The question was which of 9 crystals of space group R3m that contain selenium had a shear modulus of 14 GPa, within 1 GPa. The shear modulus was calculated for one candidate at a time with PET-OMat-S in UPET.

The volume per atom of each candidate was already known from earlier calculations and is listed below.

<table>
<tr><th>candidate</th><th>volume per atom (Å³)</th></tr>
<tr><td>GeSnTeSe</td><td>28.486</td></tr>
<tr><td>CuGeAsSe</td><td>22.610</td></tr>
<tr><td>Mg4Cd4Se3S5</td><td>26.004</td></tr>
<tr><td>Mg2TeSe</td><td>30.603</td></tr>
<tr><td>Zn2Cd3SeS4</td><td>24.401</td></tr>
<tr><td>Zn5SeS4</td><td>20.869</td></tr>
<tr><td>Mg5Se4S</td><td>26.169</td></tr>
<tr><td>Cu3AsSeS3</td><td>19.492</td></tr>
<tr><td>Mg7Te5Se2</td><td>32.270</td></tr>
</table>

In selecting candidates, I relied on the trend found earlier for crystals of space group R3m that contain selenium: those with a larger volume per atom mostly showed a lower shear modulus. First, Mg4Cd4Se3S5 was calculated, with a result of 17 GPa. The result was too high. A candidate with a larger volume per atom was therefore chosen, Mg5Se4S at 26.169 Å³, and it gave 16 GPa. Since the result was too high, the next candidate was chosen with a larger volume per atom. This was GeSnTeSe (28.486 Å³), which gave 17 GPa. Contrary to the rule of thumb, GeSnTeSe moved the result away from the target. The volume per atom evidently did not decide the outcome on its own, and the search went on. As the result lay above the target, Mg2TeSe was taken next for its larger volume per atom of 30.603 Å³, and it gave 13 GPa. This crystal therefore matched the target of 14 GPa, and the search was complete after four runs.